Progress on a search of crystals that contain carbon by density

Among 12 crystals that contain carbon, we want one with a density of 5.4 g/cm³, accepting a deviation of up to 0.3 g/cm³. The candidates are run one by one with LDA in GPAW.

For each candidate we already know the mean atomic mass, as shown below.

| candidate | structure | mean atomic mass (u) |
|---|---|---|
| VWMoC | P3m1 | 85.69 |
| ZrVC2 | P4/mmm | 41.55 |
| SnPbCS | P3m1 | 92.50 |
| Si4GeC | C222_1 | 32.83 |
| ZrSi3Ge2C2 | P3m1 | 43.10 |
| VC | rock salt | 31.48 |
| Ta3WC4 | C2/c | 96.84 |
| TiSi7C8 | P3m1 | 21.28 |
| Y3C2Br | P-3m1 | 61.77 |
| Si3Ge8C | Pm | 56.44 |
| Ge3C | P-3m1 | 57.48 |
| ZrSiC2 | P6_3mc | 35.83 |

For crystals that contain carbon, previous results suggest that the mean atomic mass and the density tend to rise together: a higher mean atomic mass mostly means a higher density. The search makes use of this.

1. For the first candidate, Si4GeC, the result is 3.4 g/cm³.
2. Since the value is too low, we picked ZrSi3Ge2C2, which has a higher mean atomic mass of 43.10 u. The result is 4.8 g/cm³.
3. The target lies higher, so we went to a crystal with a higher mean atomic mass: Si3Ge8C, at 56.44 u, which gives 4.8 g/cm³.
4. Too low. We therefore moved to a higher mean atomic mass and took Y3C2Br, with 61.77 u. It yields 5.6 g/cm³.

That matches the target of 5.4 g/cm³ within the tolerance, and the search ends after four runs.